For WSi2 (I4/mmm), the aim is a minimum optical phonon frequency of 281 cm⁻¹, within 1 cm⁻¹. The biaxial strain in the (001) plane is varied, and each setting is calculated with PBE in VASP 6.6.1. The accessible settings are limited to -2.4, -1.6, -0.8 and 0 %.

At 0 %, the first calculation gives 252 cm⁻¹.
The first run used an extreme setting, and its value was too low. Only settings on one side therefore remain. The next run uses -0.8 %. It gives 262 cm⁻¹.
The last two runs define a straight line that meets the target at roughly -2.32 %. The setting -2.4 % lies closest to this. It gives 281 cm⁻¹.
This result is within the tolerance. No further run is needed.